For Sn5Se4S (R-3m), the question is what biaxial strain in the (0001) plane gives a density of 6.20 g/cm³, within 0.01 g/cm³. Runs at different settings were calculated in CP2K with LDA. It should be kept in mind that runs are possible only at -1, -0.5, 0, +0.5 and +1 %.

The first run, at −1 %, gives 6.29 g/cm³. Because stretching a crystal usually lowers its density, and the value at this point is too high, it makes sense to move to −0.5 %. This run gave 6.26 g/cm³. Following a straight line through the last two points, the target should be reached at about +0.50 %. At +0.5 %, the closest setting available, the result is 6.20 g/cm³. This is within the tolerance of the target, so the search ends here.